### Search for a target maximum zone-centre phonon frequency without LO shift among crystals of three elements

Which of 9 crystals of three elements has a maximum zone-centre phonon frequency without LO shift of 612.58 cm⁻¹, within 10.00 cm⁻¹? Candidates are calculated one at a time with PBEsol in the unnamed plane-wave code. The table below lists the volume per atom of each candidate, taken from earlier calculations.

| candidate | structure | volume per atom (Å³) |
|---|---|---|
| Cs4Br3Cl | Im-3m | 37.14 |
| TiNbN | P3m1 | 12.71 |
| NbAl5Pt2 | I4/mmm | 15.19 |
| CrMo3N4 | P-6m2 | 9.33 |
| ThMn2Ge2 | I4/mmm | 16.94 |
| CoCu2Ru | P3m1 | 11.79 |
| CuPbAs | P4_2/mmc | 25.79 |
| In2AsP | R3m | 26.76 |
| Hf3VN4 | Pm-3m | 10.90 |

Earlier results for crystals of three elements show that those with a larger volume per atom mostly have a lower maximum zone-centre phonon frequency without LO shift. This was used to guide the choice.

1. The first candidate is CrMo3N4, with a maximum zone-centre phonon frequency without LO shift of 634.94 cm⁻¹.
2. Since the value is too high, the next candidate should have a larger volume per atom. CoCu2Ru (11.79 Å³) is chosen and gives 294.20 cm⁻¹.
3. A straight line through the last two results puts the target at a volume per atom of about 9.49 Å³. Of the candidates left, Hf3VN4 comes nearest, with 10.90 Å³, and it gives 553.73 cm⁻¹.

Based on the results and the rule used to guide the search, the crystal sought should have a volume per atom between 9.33 Å³ and 10.90 Å³. None of the remaining candidates falls within these limits, so the search was stopped. The nearest value came from CrMo3N4 (634.94 cm⁻¹).